The target is a volume per atom of 20.07 Å³ for Si (diamond), within 0.03 Å³. I varied the strain along [001] under uniaxial stress and calculated each setting with PBE in CP2K. Any run would have to use one of -3, -1.5, 0, +1.5 and +3 %.

Starting at 0 %, I got 20.34 Å³. The current value is too high. The relevant fact here is that stretching a crystal usually gives it more volume. Following it, the next setting is -3 %. That run gives 20.06 Å³. This is close enough to 20.07 Å³. The search ends after two runs. For exactly 20.07 Å³, interpolation between the runs gives about -2.89 %.